# Finding a crystal with the wanted maximum gap near the Fermi level among point defects in crystals that contain gallium

The target was a maximum gap near the Fermi level of 1.91 eV, within 0.10 eV, and the candidates were 11 point defects in crystals that contain gallium. I calculated them one at a time with LDA in VASP. Earlier calculations had given the distance to the site's neighbours for every candidate, listed below.

```
candidate   crystal structure                                                                defect  mean distance to neighbours (Å)
GaAlN2                   P3m1                                            Si-doped, cell of 36 atoms                           1.7686
GaN                    Cmc2_1                    6.25% C, +1.2% biaxial strain in the (11-20) plane                           1.9427
Al2GaInO6               P-3m1                                                              5.56% Cl                           2.3596
ScAl2Ga3N6               P3m1                                            In-doped, cell of 36 atoms                           2.1140
AlGa2InO6                  R3                                            Pb-doped, cell of 40 atoms                           2.2901
Ga3As2P                  P3m1                                            Te-doped, cell of 36 atoms                           2.6547
Al2GaN3                  P3m1                                                                25% Sc                           2.0222
Al3Ga2Sb5                 R3m                                            Ge-doped, cell of 30 atoms                           2.4496
Al3GaSb4                P-4m2                                            Si-doped, cell of 32 atoms                           2.4254
Al5Ga3N8                   Cm                                            Ge-doped, cell of 32 atoms                           1.9512
GaInN2                   P3m1  O-doped, +0.75% biaxial strain in the (0001) plane, cell of 36 atoms                           2.1058
```

In earlier results for point defects in crystals that contain gallium, the maximum gap near the Fermi level was mostly smaller when the distance to the site's neighbours was larger, which I used to pick the next candidate. The first candidate was Ge-doped Al3Ga2Sb5, and its maximum gap near the Fermi level came out as 0.50 eV. Too low, so I moved to a smaller distance to the site's neighbours and tried O-doped GaInN2, whose distance to the site's neighbours is 2.1058 Å. The result was 0.35 eV. The step to O-doped GaInN2 led away from the target, against expectation, so the distance to the site's neighbours did not tell the whole story. The search continued. Since the value was too low, I went for Si-doped GaAlN2, with a smaller distance to the site's neighbours of 1.7686 Å. It came out at 3.08 eV. A linear estimate from the previous two results put the target at a distance to the site's neighbours near 1.9131 Å. Next was GaN with 6.25% C, whose distance to the site's neighbours of 1.9427 Å was the closest left, and it came out at 1.88 eV. That matched the target of 1.91 eV within the tolerance, which made this crystal the answer.